# Screening films that contain selenium for a chosen ionisation energy

Using HSE06@PBE in GPAW 26.7.0, we calculate the ionisation energy of 12 films that contain selenium one at a time until we find one that reaches 6.533 eV within 0.060 eV. The geometries entering these calculations come from a prior relaxation with LDA.

From earlier calculations we already know the band gap of each candidate, as listed in the following table.

| candidate | crystal structure | film | band gap (eV) |
|---|---|---|---|
| Pb3TeSeS(11-20) | P3m1 | 6.4 Å | 0.8 |
| K2Se(111) | antifluorite | 4.3 Å | 2.7 |
| Zn2SeS(11-20) | P3m1 | 9.6 Å | 3.4 |
| MgSnSeS(11-20) | R3m | 7.8 Å | 1.9 |
| Zn2CdSe3(11-20) | P3m1 | 6.1 Å | 2.8 |
| ZnHg2Te2Se(010) | – | 13 Å, Se at the surface | 1.1 |
| PdPtSe2S2(010) | P2_1/c | 5.6 Å | 0.6 |
| LiBSe2(11-20) | P3m1 | 8.8 Å | 2.2 |
| LiSbSe2(010) | Cm | 5.6 Å | 0.5 |
| YAgSe2(11-20) | P3m1 | 8.3 Å | 2.7 |
| K2Se3(110) | Cmc2_1 | 17.9 Å | 1.6 |
| Zn2TeSe(11-20) | P3m1 | 8.2 Å | 2.9 |

Earlier results for films that contain selenium show that those with a larger band gap mostly have a higher ionisation energy, and this guides our choice among the candidates.

We start with Pb3TeSeS(11-20), whose ionisation energy comes out as 4.676 eV. As the last result is too low, we pick Zn2SeS(11-20), whose band gap of 3.4 eV is larger, and find 6.518 eV. This crystal thus meets the target of 6.533 eV within the tolerance, and the search is complete after two runs.